The target was a minimum direct gap of 3.65 eV, within 0.02 eV, for AlInO3 (R32), to be reached by choosing the biaxial strain in the (10-10) plane. The calculations were done with rSCAN in VASP 6.6.1. The structures used here had first been relaxed with PBEsol. No runs were possible at settings other than -2, -1, 0, +1 and +2 %.

The starting point was 0 %, where the value came out as 3.56 eV. The result lay below the target, and a second point was needed to find the direction. At +1 % the value was 3.46 eV. The straight line through the two latest points met the target at about -0.9 %. At -1 %, the nearest available setting, the result was 3.60 eV. A straight line through the last two runs reached the target at about -1.7 %. The nearest available setting was -2 %, which gave 3.64 eV. With 3.64 eV at -2 %, the target was met and the search stopped after four runs.